**Share of Ga replaced by Sc as a handle on the formation energy of AlGa3In2N6 (Cm)**

The goal is to find the share of Ga replaced by Sc at which the formation energy for AlGa3In2N6 (Cm) comes to -0.904 eV/atom, within 0.030 eV/atom. I ran PBEsol calculations in VASP at several settings. We can only run at 0, 33.3, 66.7 and 100 %, which means the closest match among those is the best we can report.

I started at 0 % and got -0.537 eV/atom. That first value was too high, and because it came from the setting at the edge of the range, there's just one direction left to try. 66.7 % came next and gave -0.915 eV/atom.

That sits within the tolerance of the target, so no further runs are needed. Total: two runs. Between the calculated settings, interpolation puts exactly -0.904 eV/atom at around 64.8 %.